### Finding the pressure that gives TaNbN2 (Pmmn) a target mean nearest-neighbour distance

The mean nearest-neighbour distance of TaNbN2 (Pmmn) depends on the pressure, and r2SCAN+rVV10 runs in VASP 6.6.1 are used to find where it reaches 2.187 Å, within 0.001 Å. Runs are available only at the following settings: 0, 2.5, 5 and 10 GPa.

The initial run is made at 5 GPa and gives 2.179 Å.

It is known that pressure usually brings the atoms closer together. As the value so far is too low, 0 GPa is the appropriate next setting. It yields 2.187 Å.

With this result inside the tolerance, the workflow finishes after two runs.